Finding a crystal with a chosen Young's modulus among crystals of space group P-3m1

Question: which of 11 crystals of space group P-3m1 has a Young's modulus of 51 GPa, within 10 GPa? The Young's modulus is calculated one candidate at a time with PET-OMat-S in UPET.

The table lists the formation energy of each candidate, taken from earlier calculations.

```json
[
  {"candidate": "Cr6GeSn", "formation energy (eV/atom)": 0.1790},
  {"candidate": "YAl2SiGe", "formation energy (eV/atom)": -0.4002},
  {"candidate": "VWN2", "formation energy (eV/atom)": -0.7132},
  {"candidate": "La3ZnTl2", "formation energy (eV/atom)": -0.3742},
  {"candidate": "CoIr2Si6", "formation energy (eV/atom)": -0.4631},
  {"candidate": "TiAl2Ni3", "formation energy (eV/atom)": -0.6045},
  {"candidate": "Mg3Bi2", "formation energy (eV/atom)": -0.1765},
  {"candidate": "Zr2TaN3", "formation energy (eV/atom)": -1.5314},
  {"candidate": "MnCo2RuSi2", "formation energy (eV/atom)": -0.4814},
  {"candidate": "AgPtSn2", "formation energy (eV/atom)": -0.2844},
  {"candidate": "PdPtTe2", "formation energy (eV/atom)": -0.3054}
]
```

The choice of candidates follows a trend seen earlier for crystals of space group P-3m1. Those with a higher formation energy mostly have a lower Young's modulus. The search starts at CoIr2Si6, which gives a Young's modulus of 123 GPa. Too high, so a crystal with a higher formation energy is next: PdPtTe2 (formation energy -0.3054 eV/atom). It gives 52 GPa. This crystal matches the target within the tolerance, which ends the search after two runs.